Using MACE and MACE-MPA-0, the estimated Vickers hardness of 14 crystals of space group Cm that contain carbon is calculated candidate by candidate until one reaches 6.9 GPa within 0.2 GPa.

Here are the candidates together with their mean nearest-neighbour distance, taken from earlier calculations.

| candidate | mean nearest-neighbour distance (Å) |
|---|---|
| GeSn3C2 | 2.2831 |
| Si5Ge3C2 | 2.1058 |
| Si4Ge3Sn2C | 2.2873 |
| Ge4Sn3C3 | 2.1872 |
| Si3Ge3SnC | 2.1498 |
| Si5GeSn2C2 | 2.0985 |
| Si5Ge2C3 | 2.0000 |
| Si5Sn2C3 | 2.0546 |
| Si2Ge4Sn3C | 2.3593 |
| Ge7C | 2.2398 |
| Si6Ge2SnC3 | 2.0455 |
| SiGe2C3 | 1.7868 |
| SiGe4Sn3C2 | 2.2357 |
| Si5GeSnC5 | 1.9737 |

Since earlier results for crystals of space group Cm that contain carbon show that a larger mean nearest-neighbour distance mostly comes with a lower estimated Vickers hardness, the mean nearest-neighbour distance serves as a guide.

For Si3Ge3SnC, the first candidate, the result is 3.7 GPa.

Too low, then. Next is Si5GeSnC5, whose mean nearest-neighbour distance of 1.9737 Å is smaller, and it yields 11.6 GPa.

By a straight line through the two latest results, the target lies near a mean nearest-neighbour distance of 2.0785 Å. Trying Si5GeSn2C2 (2.0985 Å) gives 5.7 GPa.

From a linear estimate, the target corresponds to a mean nearest-neighbour distance near 2.0731 Å. The closest remaining crystal is Si5Sn2C3, at 2.0546 Å, and its result is 6.8 GPa.

Since this crystal meets the target, the search is complete after four runs.